To settle which pressure yields a band gap of 6.96 eV for SrF2 (fluorite), within 0.03 eV, a series of PBE calculations was run in Elk. Because runs can only be performed at 0, 2, 4, 6 and 8 GPa, the question comes down to choosing among these settings.

The search begins at 0 GPa, where the result is 6.78 eV. Since the opening run was already at an extreme setting and fell short, the search could only move in one direction from there. It turned next to 4 GPa, which yields 7.09 eV.

On a linear estimate, the target lies at about 2.3 GPa. The nearest setting that can be used is 2 GPa, and it gives 6.94 eV. That is within the tolerance, so the search ends there, after three runs.